# Matching a required bulk modulus within a set of crystals of space group Fd-3m

Aim: among 12 crystals of space group Fd-3m, find one with a bulk modulus of 32 GPa (tolerance 8 GPa). Each candidate is calculated in turn with PBEsol, using the unnamed plane-wave code. Formation energy for each candidate, from earlier calculations:

<table>
<tr><th>candidate</th><th>formation energy (eV/atom)</th></tr>
<tr><td>ScInN2</td><td>-0.91</td></tr>
<tr><td>ScTaC2</td><td>-0.77</td></tr>
<tr><td>Co3O4</td><td>-1.06</td></tr>
<tr><td>NaIn</td><td>-0.16</td></tr>
<tr><td>LiZn</td><td>-0.20</td></tr>
<tr><td>La2Mn2O7</td><td>-2.55</td></tr>
<tr><td>Al3Te4</td><td>-0.31</td></tr>
<tr><td>LiInTe2</td><td>-0.51</td></tr>
<tr><td>Lu2Ge2O7</td><td>-2.68</td></tr>
<tr><td>Lu2Zr2O7</td><td>-3.47</td></tr>
<tr><td>Si2Sb2O7</td><td>-1.91</td></tr>
<tr><td>Ti2C</td><td>-0.73</td></tr>
</table>

Within crystals of space group Fd-3m, earlier results suggest that a higher formation energy mostly means a lower bulk modulus. Candidates picked with that in mind. Run 1: Lu2Zr2O7, with a bulk modulus of 179 GPa. Result above target. Next candidate Si2Sb2O7, whose formation energy of -1.91 eV/atom is higher. It gives 222 GPa. Si2Sb2O7 breaks the rule of thumb, moving away from the target. So the formation energy does not settle the matter by itself. Carrying on. Going to a higher formation energy because the value is too high: NaIn, formation energy -0.16 eV/atom, result 26 GPa. This crystal meets the target of 32 GPa. Search ended after three runs.